Using PBE in CP2K, we looked for the pressure at which the lattice parameter c of Ni4SiGe (P-6m2) comes to 5.0393 Å, allowing a deviation of 0.0040 Å. The available runs are restricted to 0, 2.5, 5 and 7.5 GPa, and intermediate settings were not computed.

The search began at 0 GPa, where the value is 5.0701 Å. It is known that pressure usually shortens the lattice parameters. As the value so far is too high, the search turned to 5 GPa, where the result was 5.0148 Å. A linear estimate from the last two runs points to about 2.8 GPa. We used 2.5 GPa, as near to this as possible, and found 5.0413 Å. With this the target of 5.0393 Å is met within the tolerance, and the search is complete.

A complete list of these runs, in the order in which they were made, is given in the table that follows.

| pressure (GPa) | c (Å) |
|---|---|
| 0 | 5.0701 |
| 5 | 5.0148 |
| 2.5 | 5.0413 |